We need the biaxial strain in the (0001) plane that brings the strain normal to the plane of Al (hcp) to 0.61 %, within 0.07 %. Runs are made with r2SCAN in VASP. Runs are possible at -1, -0.5, +0.5 and +1 % only.

Run 1 at +0.5 % gives -0.27 %. The value so far is too low. Since a crystal that is stretched in a plane usually gets thinner across it, the next setting is -1 %. It gives 0.63 %. The run at -1 % gives 0.63 %. This is within tolerance. Done in two runs. Interpolated estimate for exactly 0.61 %: about -0.967 %.